Target maximum atomic spin moment search across crystals of two elements

Task: among 11 crystals of two elements, locate one whose maximum atomic spin moment lies within 0.070 μB of 1.807 μB. Each candidate gets its own PBE calculation in ABINIT.

Earlier calculations supply the density of states near the Fermi level of the candidates. They appear in the following table.

```
candidate    structure  DOS within 0.2 eV of the Fermi level (states/eV per atom)
NiPt           WC type                                                      1.773
AlCo         NiAs type                                                      0.823
TiS        zinc blende                                                      1.345
FeB               Cmcm                                                      0.762
NiO          rock salt                                                      0.604
VN         zinc blende                                                      1.134
CoCu3            Fm-3m                                                      1.472
NiPd           WC type                                                      2.028
CoRu              R-3m                                                      1.402
CrAs         NiAs type                                                      0.562
MnZn         CsCl type                                                      0.532
```

Among crystals of two elements, a higher density of states near the Fermi level mostly goes with a smaller maximum atomic spin moment, according to earlier results. The search uses this to pick candidates.

First candidate: TiS. Its maximum atomic spin moment comes out at 0.649 μB. That is too low, so we move to a crystal with a lower density of states near the Fermi level: MnZn, at 0.532 states/eV per atom. It gives 2.822 μB. The linear estimate from the last two results points to a density of states near the Fermi level near 0.912 states/eV per atom. The closest remaining candidate is AlCo, at 0.823 states/eV per atom. Result: 0.711 μB. A straight line through the last two results puts the target at a density of states near the Fermi level of about 0.672 states/eV per atom. Of the candidates left, NiO comes nearest (0.604 states/eV per atom) and gives 1.408 μB. We need a higher value and turn to CrAs, with a lower density of states near the Fermi level of 0.562 states/eV per atom. It returns 2.432 μB. The search ends with no match after five runs. Judging by the results and the guiding rule, the wanted density of states near the Fermi level lies between 0.562 states/eV per atom and 0.604 states/eV per atom, but the untried candidates offer nothing there. The best result remains 1.408 μB for NiO.